Calculations with PBEsol in the unnamed plane-wave code are used to find the thickness of a film with (11-20) faces at which the ionisation energy of Zn2BeTeSe2 (P3m1) comes to 5.769 eV, within 0.010 eV. The available runs cover 4, 6, 8 and 9.9 Å and nothing in between.

The first run, at 9.9 Å, gives 5.552 eV. The search began at one boundary of the settings, where the value proved too low. Moving to the only side left, it tries 6 Å and finds 5.624 eV. The value moved toward the target without reaching it. Going further on, to 4 Å, gives 5.772 eV. With the target reached within the tolerance, no further runs are needed. In total the search took three runs.